We search 9 crystals of space group R-3m that contain oxygen for a crystal whose volume per atom is 24.4 Å³ to within 0.2 Å³. Each candidate is calculated separately with PBE, using VASP 6.6.1.

The mean atomic mass of each candidate is already known and is listed below.

```
candidate  mean atomic mass (u)
SnBi2O                    138.2
Ta2Si2O                    86.8
SiO2                       20.0
HfSi3O2                    49.1
InCu3O3                    50.5
MgSn2O3                    51.6
Se2O                       58.0
Ca2Al2O3                   26.0
MnO                        35.5
```

The choice is guided by earlier results for crystals of space group R-3m that contain oxygen, in which a higher mean atomic mass mostly goes with a larger volume per atom. We start with SiO2, which gives 10.6 Å³. This is too low, so we move to a crystal with a higher mean atomic mass: SnBi2O, with 138.2 u. It gives 24.3 Å³. That is within the tolerance, so the search ends with this crystal.